Choice of the biaxial strain in the (100) plane for a prescribed in-plane stress of TiTaN (P4/nmm)

Calculations with PET-OMat-S (UPET) are used to find the biaxial strain in the (100) plane that brings the in-plane stress of TiTaN (P4/nmm) to 2.784 GPa, within 0.300 GPa. Calculations are available only at the following settings: -1, -0.5, +0.5 and +1 %.

Starting at +0.5 %, the calculation returns 1.360 GPa. The current value is too low. Since more stretching needs more tensile stress, the next run uses +1 % and gives 2.897 GPa. This lies within the tolerance, and the search ends. By interpolation, the setting for a value of exactly 2.784 GPa is approximately +0.963 %.